Worked exercise: screening crystals of space group Cm for a given band gap

The exercise asked which of 8 crystals of space group Cm had a band gap of 0.948 eV, within 0.100 eV. The band gap was calculated with PBEsol in GPAW, one candidate at a time. Before the search, we gathered the formation energy of each candidate from earlier calculations:

```
candidate     formation energy (eV/atom)
AlIn5P6                            -0.27
Zn3HgTeS3                          -0.51
Si3SnC4                             0.69
Sc2TaNbO8                          -3.19
CsPTeH2O3                          -1.41
ScNbGe2Te8                         -0.40
CaMg2ZnCd2O6                       -1.91
AlB6P3N4                           -0.51
```

The choice was guided by earlier results for crystals of space group Cm: among them, a higher formation energy mostly came with a smaller band gap. For the first candidate, CsPTeH2O3, the calculation gave 2.729 eV. The last value exceeded the target, so AlIn5P6, with its higher formation energy of -0.27 eV/atom, was calculated next, giving 0.895 eV. The result was within the tolerance of the target, which identified this crystal as the one sought.